Target: an effective electron mass of 0.330 mₑ, within 0.020 mₑ. Candidates: 9 crystals that contain aluminium. Method: PBEsol in CP2K, one candidate per run. All calculations start from structures relaxed earlier with LDA.

The table lists the band gap of every candidate, taken from earlier calculations.

```
candidate     structure  band gap (eV)
AlGaO3             C2/m           3.25
AlInO3             C2/m           2.17
Sc2AlGaO6         P-6m2           3.30
Al4GaInN6          P3m1           1.59
AlGaInAs3            Cm           0.63
Al2Cu2Se3S           C2           1.12
Mg2Sc2AlGaO8         Pm           3.75
Al4InBN6           P3m1           1.46
Al3Sb2As           Imm2           0.92
```

Earlier results for crystals that contain aluminium show that those with a larger band gap mostly have a larger effective electron mass. This guides the choice of candidates.

The search starts with AlInO3, which gives 0.259 mₑ. Too low. A crystal with a larger band gap is chosen, Sc2AlGaO6 (3.30 eV), and gives 0.584 mₑ. This is too high, so the next candidate has a smaller band gap: AlGaO3, with 3.25 eV. It gives 0.323 mₑ. The search ends with this crystal.